**Progress on adjusting pressure to bring the band gap of Be4TeO7 (F-43m) to a target value**

For Be4TeO7 (F-43m), the task is to tune the pressure until the band gap is 1.682 eV, within 0.020 eV. Each setting is calculated with PBEsol in FLEUR MaX-R8.1. We can run the calculation at 0, 3, 6 and 12 GPa, but not at settings between these values.

At 0 GPa, the starting point, the result is 1.441 eV. The first run already used the setting at the end of the range, and its value came out too low. Only settings on one side remain, so the next run used 3 GPa, which gave 1.557 eV.

A linear estimate from the two most recent runs gives about 6.2 GPa. The nearest available setting is 6 GPa, which yields 1.669 eV. This result is inside the tolerance, so the search is complete.